Selecting one of the silicon vacancies by defect formation energy

Which of 10 silicon vacancies has a defect formation energy of 1.79 eV, within 0.20 eV? I calculated the defect formation energy with PBEsol in GPAW, one candidate at a time.

Values of the outward shift of the neighbours from earlier calculations are available for all candidates. They are listed here.

```
candidate  crystal structure                                                                 defect  mean outward shift of neighbours (Å)
SiGe7                     R3                                           Si vacancy, cell of 31 atoms                                  -0.4
TaSiC2                   R3m                                           Si vacancy, cell of 27 atoms                                   0.3
Si5Sn                 P2_1/m                             Si vacancy (site 3 of 5), cell of 23 atoms                                  -0.5
ZrTi3Si8                C222                             Si vacancy (site 1 of 3), cell of 23 atoms                                   0.0
Si5SnC6                   Pm                             Si vacancy (site 3 of 5), cell of 23 atoms                                   0.3
Si2P2S                Cmc2_1                                           Si vacancy, cell of 29 atoms                                   0.1
WMoSi4                P4/mmm              Si vacancy (next to 1 Mo, 5 Si and 4 W), cell of 23 atoms                                   0.0
NbInSi2O8              I-4m2                             Si vacancy (site 2 of 2), cell of 35 atoms                                   0.1
Si5C                    P3m1                             Si vacancy (site 2 of 5), cell of 23 atoms                                  -0.4
SiGe3                   C2/m  Si vacancy, +0.8% biaxial strain in the (100) plane, cell of 31 atoms                                  -0.3
```

For silicon vacancies, earlier results indicate that a larger outward shift of the neighbours mostly goes with a higher defect formation energy, and I chose the candidates with this in mind. For the first candidate, the Si vacancy in WMoSi4, the defect formation energy is 3.08 eV. The result lies above the target, so the next candidate was the Si vacancy in SiGe3, with a smaller outward shift of the neighbours of -0.3 Å. Its result is 2.56 eV. Since the result is too high, the next candidate has a smaller outward shift of the neighbours. I chose the Si vacancy in SiGe7 (-0.4 Å), which gives 1.76 eV. This crystal is the one I was looking for.